At which strain along [0001] under uniaxial stress does the minimum direct gap of BN (P6_3/mmc) reach 3.502 eV, within 0.007 eV? Calculations with LDA in FLEUR answer this. Before these calculations, all structures had been relaxed with r2SCAN+rVV10. The data set covers 0, +1, +2 and +3 % and no other settings.

The search begins at 0 %, with a result of 3.406 eV. At the end setting of the first run, the value was too low. So the search can only move one way. +1 % comes next, with a result of 3.456 eV. The last two runs give a linear estimate of about +1.9 %. The next run is at +2 %, the nearest available setting. It gives 3.503 eV. This is within the tolerance. The search ends here.